Goal: an electron affinity of 2.82 eV, within 0.07 eV, among 14 films with (11-20) faces. Candidates are run singly with LDA in CP2K 2026.2. Structural relaxation was done separately, with PBEsol, before these runs. Earlier calculations provide the following band gaps for the candidates.

\begin{tabular}{lrrr}
\hline
candidate & crystal structure & film & band gap (eV) \\
\hline
ZnS(11-20) & P6\_3mc & 9.5 Å & 2.468 \\
ZnHg4Te4Se(11-20) & R3m & 6.7 Å & 0.943 \\
MgPbO3(11-20) & R3c & 5.4 Å & 0.647 \\
Ga5As4P(11-20) & R3m & 7.9 Å & 0.948 \\
MgO(11-20) & wurtzite & 5.0 Å & 2.507 \\
AlGaAsN(11-20) & P3m1 & 5.3 Å & 0.790 \\
GaInCu2O4(11-20) & P-3m1 & 7.8 Å & 0.210 \\
In2PN(11-20) & P3m1 & 3.8 Å & 1.553 \\
AlInSbAs(11-20) & P3m1 & 4.3 Å & 1.661 \\
GaInSb2(11-20) & P3m1 & 8.9 Å & 0.905 \\
Si2Ge3Sn(11-20) & P3m1 & 4.1 Å, H-capped & 2.045 \\
CuH(11-20) & wurtzite & 5.7 Å & 0.767 \\
SnC(11-20) & P3m1 & 3.5 Å & 0.247 \\
Pb5TeSeS3(11-20) & R3m & 8.6 Å & 1.046 \\
\hline
\end{tabular}

Among films with (11-20) faces, a larger band gap has mostly gone with a smaller electron affinity in earlier results. The search uses this to choose candidates.

The first candidate is Pb5TeSeS3(11-20), with an electron affinity of 3.85 eV. To bring the value down, Si2Ge3Sn(11-20) (band gap 2.045 eV, so larger) is tried: 2.83 eV. The target is met within the tolerance, and this crystal ends the search.